# Finding the pressure that gives Mg2Sn (antifluorite) its target lattice parameter a

This memo tracks a search: for Mg2Sn (antifluorite), what pressure brings the lattice parameter a to 6.67 Å within 0.01 Å? Each run uses PET-OMAD-S in UPET. We can run the calculations at 0, 0.5, 1 and 1.5 GPa and at no other settings.

Starting point: 0 GPa, which gives 6.74 Å. So far the result is too high. We know that pressure usually shortens the lattice parameters, so that points to 1 GPa as the next setting. It gives 6.69 Å. A straight line through the last two runs reaches the target at about 1.40 GPa. The nearest available setting is 1.5 GPa, which gives 6.66 Å. That is inside the tolerance, so the search stops here after three runs.